Question: which of 11 crystals that contain lithium has a longitudinal speed of sound of 5.5 km/s, within 0.1 km/s? The longitudinal speed of sound is calculated with MACE-MPA-0 in MACE, one candidate at a time.

From earlier calculations, the candidates have the following values of mean nearest-neighbour distance.

```
candidate      structure  mean nearest-neighbour distance (Å)
LiPt           CsCl type                                 2.56
Li5TiAs2N         P4/mmm                                 2.24
NaLi2Ga3Se3S3       P31m                                 2.58
Li2Ag                R3m                                 2.81
Li3InB             Pm-3m                                 2.35
LiLa3Au2O6          C2/m                                 2.08
LiNbSO              Pmm2                                 2.11
Na3LiI4            P-43m                                 2.94
Li2LaAl3          P6/mmm                                 2.80
Li4VSbO6              C2                                 2.06
Li4GeSn3N4O4          P1                                 1.93
```

For crystals that contain lithium, earlier results indicate that the longitudinal speed of sound is mostly lower where the mean nearest-neighbour distance is larger. The search uses this to decide which candidate to try. Na3LiI4 is calculated first. It gives 2.4 km/s. This is too low. The next candidate is Li4VSbO6, whose mean nearest-neighbour distance is smaller, at 2.06 Å. It gives 6.1 km/s. A straight line through the last two results puts the target at a mean nearest-neighbour distance of about 2.20 Å. Of the candidates left, Li5TiAs2N comes nearest, with 2.24 Å. It gives 5.5 km/s. This is the one that was looked for, with the target of 5.5 km/s met.